The goal is an effective electron mass of 0.46 mₑ, within 0.03 mₑ. The candidates are 11 crystals that contain tin. We calculate them one after the other with PBE, using CP2K 2026.2. Earlier calculations provide one more number per candidate, the minimum direct gap. See the table.

| candidate | minimum direct gap (eV) |
|---|---|
| Cs2SnICl5 (I4mm) | 1.588 |
| LaTiAlSnO6 (F-43m) | 2.244 |
| Li2ZnSnS4 (I-4) | 2.064 |
| Ge3SnSe2S2 (Imm2) | 0.419 |
| GeSnSb4S8 (Cm) | 0.547 |
| ZrTiSn2O6 (Pmm2) | 1.677 |
| Sr3HfSn2O9 (P4/mmm) | 1.963 |
| Sn3PO4F3 (R3) | 4.032 |
| SrSn2PbO6 (I-42m) | 1.579 |
| Ti2Sn3O10 (P4_2/mnm) | 1.595 |
| ZrSi2SnO8 (I-4m2) | 2.192 |

We use a trend from earlier results. In crystals that contain tin, a larger minimum direct gap usually comes with a larger effective electron mass.

The first candidate is Sn3PO4F3. The calculation gives 0.86 mₑ.

The value is above the target. So the next crystal should have a smaller minimum direct gap. LaTiAlSnO6 has 2.244 eV, and it gives 1.20 mₑ.

Against the rule of thumb, LaTiAlSnO6 moves us away from the target. The minimum direct gap is clearly not all that counts. The search continues. With the result above the target, Ge3SnSe2S2 is calculated next, as its minimum direct gap of 0.419 eV is smaller. This yields 0.16 mₑ.

A linear estimate from the last two results gives a minimum direct gap of about 0.945 eV. Among the crystals left, GeSnSb4S8 is nearest, at 0.547 eV. It gives 0.18 mₑ.

The result is too low. Next comes a crystal with a larger minimum direct gap. We take SrSn2PbO6 (1.579 eV) and get 0.44 mₑ.

This matches the target of 0.46 mₑ. The search ends here.